Using PET-OMat-S in UPET, I searched 11 crystals that contain nickel for a Young's modulus of 49.65 GPa, within 6.00 GPa, one calculation at a time. For each candidate, the volume per atom is known from earlier calculations. Here are the values.

| candidate | volume per atom (Å³) |
|---|---|
| NiPdSiGe (Pmn2_1) | 14.4 |
| Ni2HgSe3 (P-3m1) | 19.8 |
| Ni2CuSn (Pm-3m) | 13.4 |
| Ni3Si2Ge (P2_1/m) | 12.1 |
| Mn2NiO3 (P-3m1) | 10.8 |
| InCo2Ni (I4/mmm) | 13.1 |
| LiY2MgNi (Cmmm) | 23.1 |
| Li4GaNi5 (P4/m) | 11.2 |
| Mn2NiPd (I4/mmm) | 13.7 |
| La2Zn3Ni3PdGe3 (P3m1) | 17.3 |
| MnCoNi2 (Pmm2) | 11.2 |

For crystals that contain nickel, earlier results show a clear tendency: a larger volume per atom mostly comes with a lower Young's modulus. I let this guide the choice.

I began with InCo2Ni and got 124.59 GPa. Since the value is too high, I chose Ni2HgSe3, with a volume per atom of 19.8 Å³, which is larger. The result is 46.13 GPa. So this is the crystal the search was meant to find.